## Finding the pressure for a target minimum direct gap in NaInTe2 (I4/mcm)

This search concerns NaInTe2 (I4/mcm) and its minimum direct gap. The target is 1.546 eV, with a tolerance of 0.007 eV. The setting to vary is the pressure, and the runs use GLLB-SC in GPAW 26.7.0. The structures used here were not relaxed with the same method. Their relaxation had been done with r2SCAN. The available settings are limited to 0, 0.5, 1 and 2 GPa.

The search starts at 0.5 GPa. The result is 1.635 eV. The first value lies above the target. One run cannot tell which way to move. A second run at 2 GPa gives 1.543 eV. This is within the tolerance of the target. The search stops here. An interpolation between the runs puts exactly 1.546 eV at about 1.951 GPa.